This record addresses the following question: at which share of Ge replaced by C does the lattice parameter c of Si4Ge (Cm) reach 8.72 Å, within 0.04 Å? The answer is determined by calculations with PBE in GPAW 26.7.0. Calculations are available only at the following settings: 0, 25, 50, 75 and 100 %.

The first run, at 50 %, gives 9.11 Å. The value is too high, and a single point does not indicate the direction of change. A second run at 75 % gives 8.91 Å. On a straight line through the last two results, the target lies at approximately 99 %. At 100 %, the closest available setting, the value is 8.71 Å. As the result falls within the tolerance, the search is complete.